The question is which of 12 crystals that contain niobium has a density of 4.79 g/cm³, within 0.09 g/cm³. The density is calculated with PBE+D3(BJ) in the unnamed plane-wave code, one candidate at a time.

The mean atomic mass is already known for every candidate, as listed below.

```
candidate         mean atomic mass (u)
NbMo3Se2S6 (Pm)                   60.9
NbS2 (R3m)                        52.3
Nb3WTe3S5 (Cm)                    83.8
NbW3S8 (Cmcm)                     75.1
NbSeS (P-1)                       68.0
NbMoS4 (P-6m2)                    52.8
NbMo3Se8 (P-6m2)                  84.4
NbS2 (P6_3/mmc)                   52.3
NbReSe2S2 (P3m1)                  83.5
NbMo3S8 (Pm)                      53.1
NbMoSe4 (Pmma)                    84.1
NbTeS (P-6m2)                     84.2
```

What helps in picking candidates is that, for crystals that contain niobium, earlier results mostly pair a higher mean atomic mass with a higher density. The first candidate is NbMo3S8, and its density comes out at 4.97 g/cm³. That is too high, so the next candidate should have a lower mean atomic mass: NbS2 (R3m), with 52.3 u. It gives 4.68 g/cm³. To bring the value up, the next candidate needs a higher mean atomic mass. That is NbMoS4, with 52.8 u, which gives 4.88 g/cm³. So this crystal is the one, found after three runs.